# Search for the strain along [110] under uniaxial stress that gives N (Pa-3) a target band gap

The question is at which strain along [110] under uniaxial stress the band gap of N (Pa-3) reaches 9.40 eV, within 0.01 eV. Calculations with HSE06+D3(BJ) in VASP answer it. The geometries come from a prior relaxation with rev-vdW-DF2. Runs are possible only at the following settings: -3.6, -2.4, -1.2 and 0 %.

Run 1: 0 %. Result: 9.44 eV. Run 1 used the outermost setting. The value was above the target. Settings past this end do not exist. The search therefore continues inward with -2.4 %. This run gives 9.35 eV. The last two results define a straight line. It meets the target near -1.1 %. The next run is at -1.2 %, the nearest available setting, and gives 9.40 eV. This value is within the tolerance around the target of 9.40 eV. The search is complete after three runs.

All runs from this protocol are collected in the following table. They appear in the order of execution.

| strain (%) | band gap (eV) |
|---|---|
| 0 | 9.44 |
| -2.4 | 9.35 |
| -1.2 | 9.40 |